### Searching films with (11-20) faces for a wanted electron affinity

The task is to find a crystal with an electron affinity of 2.85 eV among 14 films with (11-20) faces. A result within 0.10 eV counts. We run r2SCAN in VASP 6.6.1, one candidate at a time.

From earlier calculations, we have the following values of band gap.

| candidate | crystal structure | film | band gap (eV) |
|---|---|---|---|
| SiGe3(11-20) | R3m | 4.0 Å, H-capped | 2.369 |
| La2SO2(11-20) | P-3m1 | 6.0 Å | 2.668 |
| CsGeCl3(11-20) | R3m | 11.6 Å | 3.138 |
| HfSiC2(11-20) | R3m | 9.8 Å | 1.022 |
| CaClF(11-20) | P6_3/mmc | 5.9 Å | 5.705 |
| CaBe2As2(11-20) | P-3m1 | 5.8 Å | 1.122 |
| Ga3In2As4P(11-20) | R3m | 6.1 Å | 0.680 |
| B5Sb2AsP2(11-20) | R3m | 6.9 Å | 0.561 |
| KInS2(11-20) | R-3m | 7.8 Å | 2.963 |
| CsClO3(11-20) | R3m | 6.3 Å | 6.026 |
| Al2InPN2(11-20) | P3m1 | 3.5 Å | 2.343 |
| SbAs(11-20) | R3m | 10.1 Å | 0.248 |
| InAlN2(11-20) | P3m1 | 6.6 Å | 1.223 |
| CdS(11-20) | wurtzite | 8.3 Å | 2.293 |

Among films with (11-20) faces, a larger band gap mostly goes with a smaller electron affinity. This guides our choice.

The first candidate is CaClF(11-20). Its electron affinity comes out at 1.22 eV. With the result below the target, the search moved to CsGeCl3(11-20), whose band gap is smaller at 3.138 eV, and obtained 2.77 eV. This crystal is the one we were looking for.